## Finding the biaxial strain in the (0001) plane that gives GaIn3Se3S (P3m1) the band gap I want

The question is at which biaxial strain in the (0001) plane the band gap of GaIn3Se3S (P3m1) reaches 0.837 eV, within 0.030 eV, and PBE+D3(BJ) calculations in VASP are used to find it. The choice is restricted to -2, -1, 0 and +1 %, since those are the only settings at which runs can be made.

A first calculation at 0 % comes out at 0.456 eV.

That is lower than wanted. To find out in which direction to move, a second run was done at −2 %, with the result 0.819 eV.

That falls within the tolerance, so no further runs are needed.